# Using the biaxial strain in the (001) plane to bring the band gap of LiYO2 (P2_1/c) to a chosen value

The question was at which biaxial strain in the (001) plane the band gap of LiYO2 (P2_1/c) would reach 4.070 eV, within 0.010 eV, and we answered it with PBE calculations in FLEUR MaX-R8.1. Only the settings -2.4, -1.2, 0, +1.2 and +2.4 % are admissible for the calculations.

We opened with a run at -1.2 %. It returned 4.263 eV. Since the result was too high and one run said nothing about the direction, the next run went at -2.4 %. It came out at 4.318 eV. A straight line through the last two runs reached the target at about +3.0 %. The nearest setting available was +2.4 %, and it gave 4.076 eV. That fell inside the tolerance, and we were done after three runs.